**Which of the crystals that contain scandium has the wanted density**

There are 10 crystals that contain scandium to choose from. The aim is a density of 5.69 g/cm³, within 0.08 g/cm³. Candidates are calculated one after the other with PBEsol in SIESTA. The mean atomic mass requires no new calculation. The table shows it for every candidate.

| candidate | mean atomic mass (u) |
|---|---|
| Na2LiSc3N3Cl3 (Cm) | 28.0 |
| ScSbO4 (Cmmm) | 38.5 |
| ScAlO3 (P4/mbm) | 24.0 |
| Sc2GaInO6 (P-6m2) | 37.0 |
| ScPb2SbO6 (P4/mmm) | 67.7 |
| ScGa3C (Pm-3m) | 53.2 |
| La2YScO6 (Amm2) | 50.8 |
| ScGaCu2O4 (P-3m1) | 38.2 |
| Sr4ScNbSe8 (C2/m) | 80.0 |
| ScB2 (P6/mmm) | 22.2 |

For crystals that contain scandium, earlier results indicate that the mean atomic mass and the density tend to rise together. This informs which candidate to try.

The search starts with ScB2, which gives 3.74 g/cm³. This is too low. The next candidate should have a higher mean atomic mass. We take La2YScO6, with a mean atomic mass of 50.8 u. It gives 5.69 g/cm³. The search is complete after two runs. This is the crystal sought.